I looked for the biaxial strain in the (0001) plane at which TaN (WC type) has a density of 15.21 g/cm³, allowing 0.06 g/cm³ either way, and used PBEsol in the unnamed plane-wave code for every run. Runs can be done at -2.4, -1.2, 0, +1.2 and +2.4 % and at no other setting.

I started at +2.4 %, which gave 14.65 g/cm³. The current value is too low. Stretching a crystal usually lowers its density, so I chose +1.2 % as the next setting. It gave 14.94 g/cm³.

A straight line through the last two runs reaches the target at about +0.1 %. The nearest setting available is 0 %, and it gave 15.23 g/cm³. Since this lies within the tolerance, no further runs were needed. The search took three runs in total.

The table below lists every run described above, in the order in which I made them.

| strain (%) | density (g/cm³) |
|---|---|
| 2.4 | 14.65 |
| 1.2 | 14.94 |
| 0 | 15.23 |